The electron affinity of CdTe (zinc blende) as a function of thickness of a film with (110) faces: locating the target

We want the thickness of a film with (110) faces at which the electron affinity of CdTe (zinc blende) comes to 3.797 eV, give or take 0.040 eV, and we are finding it with RPBE+D3 in GPAW 26.7.0. All geometries come from an earlier relaxation with PBE. We can carry out the calculations at 4.7, 7, 9.4 and 11.7 Å, and at no other settings.

First up is the run at 7 Å, which gives 3.554 eV. That is too low, and one run doesn't tell us which way to go, so we tried 9.4 Å next. It gives 3.673 eV.

The last step helped but did not reach the target, so we continued to 11.7 Å. The result is 3.783 eV. This meets the target of 3.797 eV within the tolerance, and the search is finished.

All runs from this round are collected below, oldest first.

| thickness (Å) | electron affinity (eV) |
|---|---|
| 7 | 3.554 |
| 9.4 | 3.673 |
| 11.7 | 3.783 |